## Pressure as a control on the minimum direct gap of Li2TaNbO6 (Amm2)

The target is a minimum direct gap of 3.34 eV for Li2TaNbO6 (Amm2), within 0.01 eV. We calculate with PBEsol in Quantum ESPRESSO to locate the pressure that gives it. Runs are available at 0, 5, 10 and 20 GPa and at no other setting.

Our first run uses 10 GPa and returns 3.40 eV. The result is too high. One point does not fix the direction, so we test 20 GPa, which yields 3.34 eV. This falls inside the tolerance, and no further run is needed.